## Searching crystals of space group Amm2 that contain germanium for a target density

The aim is to find, among 10 crystals of space group Amm2 that contain germanium, one with a density of 12.374 g/cm³, within a tolerance of 0.300 g/cm³. The calculations use MACE-MPA-0 in MACE 0.3.16 and are done one candidate at a time. The following table lists the known mean atomic mass of each candidate.

| candidate | mean atomic mass (u) |
|---|---|
| Si3Ge3SnC | 54.1 |
| Ta3CoPd2Ge3 | 114.7 |
| Cu4Hg2GeSnO8 | 60.9 |
| LiNi3Cu3Ge | 55.8 |
| ZrSiGe2O6 | 36.1 |
| ZnCdGe4O10 | 39.3 |
| BaScSiGe | 70.8 |
| Ti3NiPd2Ge3 | 70.3 |
| Hf3CoPd2Ge3 | 113.9 |
| TaWSi2Ge2 | 94.4 |

Earlier results for crystals of space group Amm2 that contain germanium show that those with a higher mean atomic mass mostly have a higher density. This guides the choice of the next candidate.

We start with LiNi3Cu3Ge. Its density is 7.917 g/cm³. The value lies below the target. The next candidate, TaWSi2Ge2, has a higher mean atomic mass of 94.4 u and yields 10.643 g/cm³. Too low. Moving to a higher mean atomic mass, the search takes Hf3CoPd2Ge3, at 113.9 u, which returns 11.583 g/cm³. Since the value falls short of the target, Ta3CoPd2Ge3 was taken next because of its higher mean atomic mass of 114.7 u. The result is 12.447 g/cm³. This is the crystal we were looking for, and the search ends here.